Screening crystals of two elements for a chosen value of the maximum zone-centre phonon frequency without LO shift

The question here is which of 17 crystals of two elements has a maximum zone-centre phonon frequency without LO shift of 549.98 cm⁻¹, within 20.00 cm⁻¹. The maximum zone-centre phonon frequency without LO shift is calculated for one candidate at a time with LDA in SIESTA. Earlier calculations give the volume per atom of each candidate, as listed below.

| candidate | structure | volume per atom (Å³) |
|---|---|---|
| AgPt | WC type | 15.31 |
| PdSi2 | fluorite | 15.70 |
| TiO2 | P4_2/mnm | 10.11 |
| Ga2Ru | P4/mmm | 16.28 |
| InS | rock salt | 21.37 |
| InBi | rock salt | 29.27 |
| HfN | rock salt | 11.12 |
| GeSn | C2/m | 22.59 |
| ZnGa | P4/mmm | 15.62 |
| InTe | I4/mcm | 29.75 |
| PtW2 | fluorite | 17.87 |
| ZrTe2 | CdI2 type | 28.17 |
| LiMg | CsCl type | 18.99 |
| RuP2 | Pnnm | 14.15 |
| ScN | rock salt | 10.89 |
| CuAg | Pmmn | 13.75 |
| Nb2N | CdI2 type | 13.26 |

For crystals of two elements, earlier results indicate that a larger volume per atom usually comes with a lower maximum zone-centre phonon frequency without LO shift. The search uses this as a guide.

For PdSi2, the first candidate, the maximum zone-centre phonon frequency without LO shift comes out as 279.76 cm⁻¹. Next comes TiO2, chosen for its smaller volume per atom of 10.11 Å³ because the last result was too low, and it yields 820.35 cm⁻¹. Linear estimation from the last two results gives a volume per atom of about 12.91 Å³. Of the remaining crystals, Nb2N, at 13.26 Å³, lies nearest, and it yields 559.94 cm⁻¹. This crystal is therefore the one that was sought.